The question now is which of 12 crystals that contain indium has a longitudinal speed of sound of 3.86 km/s, to within 0.10 km/s. I calculate the longitudinal speed of sound with SevenNet-l3i5 in SevenNet, one candidate at a time.

I start from the mean nearest-neighbour distance of the candidates, which is known from earlier calculations:

```
candidate     structure  mean nearest-neighbour distance (Å)
MnIn4Ni8Re3       Pm-3m                                 2.57
LiInSnO4         Pmc2_1                                 2.03
NaInS2           Pna2_1                                 2.55
TaNb2In            P2/m                                 2.82
InS           rock salt                                 2.83
In3WMo2O12         C2/m                                 2.01
Al5InSb2As4        Pmm2                                 2.56
NaInO            P4/mmm                                 2.29
Ga2InSb3         Cmc2_1                                 2.72
Sc4In3N7           C2/m                                 2.26
Al2GaInCu4O8       C2/m                                 1.90
Al2GaIn2P5          R3m                                 2.41
```

Among crystals that contain indium, a larger mean nearest-neighbour distance has mostly gone with a lower longitudinal speed of sound in earlier results, so I let that steer the search.

To begin, I calculate Al2GaInCu4O8 and obtain a longitudinal speed of sound of 6.44 km/s. The result is too high. The next candidate should have a larger mean nearest-neighbour distance, so I take NaInS2, with 2.55 Å, and obtain 3.84 km/s. That is within the tolerance, so this is the crystal I was looking for.